This search concerns SiSn7 (Cm): which biaxial strain in the (001) plane brings its strain normal to the plane to −1.17 %, within 0.10 %? Each run is a calculation with PET-MAD-S 1.6 in UPET. Only the settings -1.5, -0.75, +0.75 and +1.5 % are available for runs.

The first run, at −0.75 %, gives 0.59 %. The value obtained is too high. Physically, a crystal that is stretched in a plane usually gets thinner across it. The search accordingly proceeds to +1.5 %, with a result of −1.20 %. The target is −1.17 %, and this result falls within the tolerance. The search ends after two runs.